A target band gap among crystals that contain tin

Among 9 crystals that contain tin, we look for one with a band gap of 0.20 eV, to within 0.04 eV. Each candidate is calculated in turn with vdW-DF, using SIESTA. The structures used here were not relaxed with the same method. They had been relaxed earlier with PBE+D3(BJ).

For every candidate we already have the mean atomic mass, and the table gives it.

```json
[
  {"candidate": "SnPbAs2", "structure": "R3m", "mean atomic mass (u)": 118.9},
  {"candidate": "MgSn5O6", "structure": "Cm", "mean atomic mass (u)": 59.5},
  {"candidate": "CuSnO2", "structure": "P4mm", "mean atomic mass (u)": 53.6},
  {"candidate": "SnSeS", "structure": "Cm", "mean atomic mass (u)": 76.6},
  {"candidate": "HfSn3Te8", "structure": "P2/m", "mean atomic mass (u)": 129.6},
  {"candidate": "WSnTe3Se", "structure": "P3m1", "mean atomic mass (u)": 127.4},
  {"candidate": "CdSn5O6", "structure": "Cm", "mean atomic mass (u)": 66.8},
  {"candidate": "TaSnSe4", "structure": "P-3m1", "mean atomic mass (u)": 102.6},
  {"candidate": "MgSnO3", "structure": "P4mm", "mean atomic mass (u)": 38.2}
]
```

For crystals that contain tin, earlier results suggest that where the mean atomic mass is higher, the band gap is mostly smaller. That points us toward the next candidate. We start with SnSeS, which gives 0.76 eV. We are above the target, so we move to a higher mean atomic mass and take SnPbAs2 (118.9 u). The result is 0.19 eV. That matches the target of 0.20 eV, so this crystal is the one sought.